SiGe2 (P3m1): finding the strain along [11-20] under uniaxial stress that gives a chosen uniaxial stress

At what strain along [11-20] under uniaxial stress does the uniaxial stress of SiGe2 (P3m1) reach 1.65 GPa, within 0.20 GPa? Calculations with PET-MAD-S 1.6 in UPET answer this question. The available runs are limited to -1.5, -0.75, +0.75 and +1.5 %.

Starting at -0.75 %, we obtain -0.96 GPa. At this stage the value is too low. Because more stretching needs more tensile stress, the search moves to +0.75 %. The result is 0.76 GPa. By a linear estimate, the target lies at about +1.53 %. The closest setting we can use is +1.5 %, which gives 1.56 GPa. This meets the target of 1.65 GPa within the tolerance. The search stops after three runs.